Among 9 sheets that contain platinum, we look for one whose electron affinity equals 5.388 eV, within 0.030 eV, calculating one candidate after another with PBE+D3(BJ) in GPAW 26.7.0. The following table lists the mean nearest-neighbour distance for each candidate, taken from earlier calculations.

```
candidate,form,mean nearest-neighbour distance (Å)
PtSnSe2S2,single layer,2.481
Pt2SnS6,2 layers,2.416
PtTe2,"parallel, Te over Te",2.686
PtO2,"parallel, O over a deeper O",2.042
PtS2,3 layers,2.393
PtSe2,"parallel, Se over Se",2.517
HfPtS4,2 layers,2.432
VPt2Se6,2 layers,2.478
Pt3Se4S2,single layer,2.456
```

The choice follows a trend in earlier results for sheets that contain platinum: where the mean nearest-neighbour distance is larger, the electron affinity is mostly smaller.

The search begins with PtSnSe2S2. Its electron affinity comes out at 4.721 eV.

To bring the result up toward the target, we choose a smaller mean nearest-neighbour distance: PtS2 with 2.393 Å, giving 4.870 eV.

Joining the last two results by a straight line gives a mean nearest-neighbour distance of roughly 2.087 Å. We take PtO2 (2.042 Å), the nearest candidate left, and obtain 5.408 eV.

That identifies the crystal in question, which ends the search after three runs.